Tuning the band gap of Ba2SiO4 (Pnma) by pressure

This search concerned the pressure needed for Ba2SiO4 (Pnma) to reach a band gap of 5.008 eV, within 0.008 eV. The band gap was calculated with PBE+D3(BJ), using VASP 6.6.1. Prior to these calculations, PBEsol had been used to relax the crystal structures. Only the settings 0, 2, 4 and 8 GPa were available for the runs.

The search began at 4 GPa, which gave 5.044 eV. The value lay above the target, but one run did not indicate the direction of change. A second run at 2 GPa gave 5.003 eV. The search was therefore finished, having reached 5.008 eV within the tolerance.